Worked example: the biaxial strain in the (001) plane at which BaSr3O4 (Pm-3m) reaches a given strain normal to the plane

Worked exercise: using SevenNet-0 in SevenNet, determine the biaxial strain in the (001) plane for which the strain normal to the plane of BaSr3O4 (Pm-3m) equals -1.40 % to within 0.10 %. The calculations can be carried out only at the following settings: -2, -1, +1 and +2 %.

Starting at -1 %, the result is 0.76 %. As the current value is too high and a crystal that is stretched in a plane usually gets thinner across it, the search moves to +2 %. This gives -1.36 %. This is within the tolerance, so the search stops here.